Finding the biaxial strain in the (0001) plane at which Cu2BiSb (P-6m2) attains a chosen volume per atom

This section concerns the biaxial strain in the (0001) plane needed for the volume per atom of Cu2BiSb (P-6m2) to reach 20.498 Å³, within a tolerance of 0.030 Å³. I ran PBE calculations in VASP at successive settings. Calculations can be carried out only at the following settings: -3, -2, -1 and 0 %.

I started the search at 0 %, which gave 20.890 Å³. Given that stretching a crystal usually gives it more volume, and that the value so far was too high, the appropriate next setting was −2 %. At this setting I found 20.491 Å³. The result agrees with the target within the tolerance, and the search was complete after two runs.